This page tracks a search: what share of Ga replaced by Al brings the Young's modulus of Ga5InN6 (Cm) to 276.9 GPa, to within 1.0 GPa? The calculations use PET-MAD-S 1.6 in UPET 0.3.1. Only 0, 20, 60, 80 and 100 % are available as settings for the runs.

We begin with 60 %, which gives 271.1 GPa. Since the value is too low and one point gives no direction, we add a run at 80 %, which yields 277.6 GPa. This meets the target of 276.9 GPa within the tolerance, which ends the search after two runs.